Biaxial strain in the (001) plane needed for a given strain normal to the plane in CaH2CClO3 (C2/m)

Runs with PBEsol in VASP 6.6.1 are used to find the biaxial strain in the (001) plane at which CaH2CClO3 (C2/m) reaches a strain normal to the plane of 1.853 %. A deviation of up to 0.200 % is accepted. Runs are possible only at -2, -1, +1 and +2 %.

First run: at +1 %, the value is -0.768 %. The value so far is too low. We know that a crystal that is stretched in a plane usually gets thinner across it. This points to -2 % as the next setting. It gives 1.908 %.

The result lies within the tolerance. No further runs are needed. By interpolation, the value would be exactly 1.853 % at about -1.94 %.